The task is to find the biaxial strain in the (100) plane that brings the density of FeCo2NiB4 (Pm) to 7.442 g/cm³ within 0.020 g/cm³. To this end, calculations were performed with PBE in VASP 6.6.1. The runs are restricted to -4.5, -3, -1.5 and 0 %, and no other settings are available.

The initial run was made at 0 % and produced 7.307 g/cm³.

The value obtained so far is too low. Since stretching a crystal usually lowers its density, the next run was made at -1.5 %, which gives 7.430 g/cm³.

The search is therefore complete, having required two runs in total.